Crystals that contain antimony screened by effective hole mass

Goal: an effective hole mass of 0.294 mₑ, with a tolerance of 0.020 mₑ. Candidates: 12 crystals that contain antimony. Method: LDA in SIESTA 5.4.2, one crystal per run.

The minimum direct gap of every candidate is known from earlier calculations and listed below.

| candidate | structure | minimum direct gap (eV) |
|---|---|---|
| BaCa2Sb2 | P-3m1 | 1.548 |
| SbSBr | Pnma | 1.648 |
| PbSb2O6 | P-31m | 2.138 |
| AlGaSbAs | P3m1 | 0.353 |
| Al5Ga2Sb2As5 | R3m | 0.549 |
| Al5B2Sb2As5 | R3m | 1.058 |
| Al2GaSb2As | P3m1 | 0.477 |
| SrCdSbF | P4/nmm | 0.832 |
| InSb2BrO4 | P4/mmm | 1.500 |
| AlB2Sb2As | P3m1 | 1.483 |
| Al4GaSb5 | Imm2 | 1.196 |
| BSbO4 | I4_1/amd | 1.146 |

Among crystals that contain antimony, those with a larger minimum direct gap mostly have a larger effective hole mass, according to earlier results. The choice follows that.

The first candidate is BSbO4. Its effective hole mass comes out as 1.755 mₑ.

Too high. A crystal with a smaller minimum direct gap comes next: Al2GaSb2As, at 0.477 eV. It gives 0.128 mₑ.

A straight line through the last two results puts the target at a minimum direct gap of about 0.545 eV. Closest among those left is Al5Ga2Sb2As5 (0.549 eV), which gives 0.177 mₑ.

Too low. A crystal with a larger minimum direct gap comes next: SrCdSbF, at 0.832 eV. It gives 0.290 mₑ.

With this result, the crystal sought is identified.